**Screening crystals that contain zinc by minimum direct gap**

This search goes through 10 crystals that contain zinc, calculating one minimum direct gap at a time with BLYP in SIESTA, until one comes within 0.05 eV of 1.84 eV. For the structure relaxation, r2SCAN was used, which is not the method behind the values shown here.

The table below lists the mean atomic mass of each candidate, which is already known.

```
candidate,structure,mean atomic mass (u)
VZn2N3,Cmc2_1,37.3
ZnMoO4,I4_1/a,37.6
TaZn2N3,Cmc2_1,59.0
Mg2Zn3O5,Imm2,32.5
Mg2ZnO3,P6_3mc,27.0
Mg4Zn3O7,R3m,29.0
Zn2PN3,Cmc2_1,34.0
MgZnCdO3,P2_1/m,41.7
MgZnCd2S4,P3m1,55.3
MgZn3CdSe5,Imm2,72.8
```

Among crystals that contain zinc, earlier results suggest that the minimum direct gap is mostly smaller when the mean atomic mass is higher. The search makes use of this trend. A first calculation for MgZnCd2S4 gives 1.65 eV. That is too low. Moving to a lower mean atomic mass, we take MgZnCdO3, whose mean atomic mass is 41.7 u. Its result is 1.34 eV. Against the rule of thumb, MgZnCdO3 took us further from the target. The mean atomic mass is clearly not the only factor, so the search continues. Since the result is below the target, we look for a lower mean atomic mass. Mg2Zn3O5, at 32.5 u, gives 1.90 eV. Drawing a straight line through the previous two points, the target should be near a mean atomic mass of 33.5 u. The nearest remaining candidate is Zn2PN3, at 34.0 u, which gives 3.87 eV. With Zn2PN3, the value moved away from the target. The rule of thumb does not hold here, which means the mean atomic mass is not all that counts. We continue. Since the result is above the target, we look for a higher mean atomic mass. ZnMoO4, at 37.6 u, gives 1.84 eV. This crystal is the one we were looking for, so the search ends after five runs.